# Searching crystals of three elements for a target basal-plane Drude plasma energy

One candidate at a time, PBEsol calculations in VASP 6.6.1 give the basal-plane Drude plasma energy of 8 crystals of three elements, with the aim of reaching 4.864 eV within 0.100 eV. The table below collects the Fermi velocity of the candidates, as found in earlier calculations.

| candidate | structure | mean Fermi velocity (×10⁵ m/s) |
|---|---|---|
| HfNbC2 | P-3m1 | 5.286 |
| Al2NiCu | P3m1 | 5.498 |
| CuAgSn2 | P-3m1 | 10.755 |
| In2CoCu | P4/mmm | 5.830 |
| TaVN | P3m1 | 4.734 |
| NbPtMo2 | P4/mmm | 5.189 |
| ZrHfB2 | P4/mmm | 6.578 |
| Ir2SiGe | P4/mmm | 5.924 |

The search is guided by earlier results for crystals of three elements, in which those with a higher Fermi velocity mostly also have a higher basal-plane Drude plasma energy.

Starting with NbPtMo2, the calculation gives 7.338 eV.

This is above the target, and TaVN is chosen next for its lower Fermi velocity of 4.734 ×10⁵ m/s. It yields 4.919 eV.

This is the crystal sought, since its result meets the target of 4.864 eV.